Objective: the biaxial strain in the (001) plane at which YNbSiGeS8 (I-4m2) has a mean nearest-neighbour distance of 2.252 Å, to within 0.001 Å. Method: PBE as implemented in the unnamed plane-wave code. Calculations are available only at the following settings: -3, -2, -1 and 0 %.

The first setting, 0 %, yields 2.273 Å. The result so far is too high. Given that stretching a crystal usually moves its atoms apart, -1 % is chosen next and yields 2.268 Å. The change was in the right direction but insufficient. Continuing to -3 % gives 2.252 Å. This agrees with the target within the tolerance. The search ends after three runs.